Finding a crystal with a set band gap among crystals of space group R-3

Which of 10 crystals of space group R-3 has a band gap of 3.547 eV, within 0.200 eV? To answer this, the band gap was calculated one candidate at a time using LDA (VWN) in FLEUR MaX-R8.1. All calculations were done on structures that had previously been relaxed with r2SCAN. For each candidate, the mean atomic mass is already known, as shown in the table below.

```
candidate    mean atomic mass (u)
NaAsF6                      26.49
La2CdNiO6                   54.49
AlRuBi2O6                   64.20
NbGaF6                      34.58
ZrPdF6                      38.95
CuAg3Au2Sn6                124.45
NbGaBr6                     80.26
Ba2LaTaO6                   69.05
La2MgTiO6                   44.60
NaSbF6                      32.34
```

For crystals of space group R-3, earlier results indicate that a higher mean atomic mass usually goes together with a smaller band gap. This helped in deciding which candidate to try.

The first candidate is ZrPdF6, whose band gap comes out as 0.000 eV. As this is too low, a crystal with a lower mean atomic mass was needed, so NaSbF6 (mean atomic mass of 32.34 u) came next and gave 5.168 eV. A straight line through the last two results puts the target at a mean atomic mass of about 34.41 u. Of the remaining candidates, NbGaF6 comes closest with 34.58 u, and it gives 3.428 eV. This value is sufficiently close to the target, so this crystal is the one the search was aiming for.